The question now is at which biaxial strain in the (001) plane the strain normal to the plane of HfNiSiGe (Pm) reaches -2.33 %, to within 0.20 %. I answer it with PBEsol calculations in SIESTA. Runs are possible at -2.4, -1.2, +1.2 and +2.4 %, and at no other settings.

The first run, at -1.2 %, gives 1.14 %.

The current result is too high. I use the fact that a crystal that is stretched in a plane usually gets thinner across it, so +2.4 % is the natural next step. It gives -2.33 %.

So the target is met at +2.4 %, with -2.33 %, after two runs.